Task: among 11 crystals that contain germanium, find one with a formation energy of -2.46 eV/atom, within 0.10 eV/atom. I compute one candidate at a time, using MACE-MPA-0 in MACE 0.3.16. From previous calculations, the candidates have the following mean nearest-neighbour distances:

| candidate | structure | mean nearest-neighbour distance (Å) |
|---|---|---|
| TiGeSn2O8 | P-1 | 1.9574 |
| Fe2SiGe | P2_1 | 2.3161 |
| RuWGe2 | Heusler | 2.6726 |
| Si7Ge5 | P3m1 | 2.3974 |
| Ti3GeO8 | Immm | 1.9366 |
| WMoSi2Ge2 | P4/mmm | 2.6391 |
| Si2Ge3Sn | Cc | 2.4491 |
| Si14GeSn | P-42m | 2.3954 |
| ZrSiGe2O8 | C2/m | 1.8646 |
| Hf2GeSnO8 | P-4m2 | 1.8592 |
| HfSi4Ge2C3 | I-4m2 | 2.0353 |

Earlier results for crystals that contain germanium show that those with a larger mean nearest-neighbour distance mostly have a higher formation energy. I use this to choose candidates.

I begin with Si7Ge5 and get a formation energy of 0.02 eV/atom.

That is above the target. Next is ZrSiGe2O8, with a smaller mean nearest-neighbour distance of 1.8646 Å. Result: -2.38 eV/atom.

That is the crystal sought. I needed two runs to find it.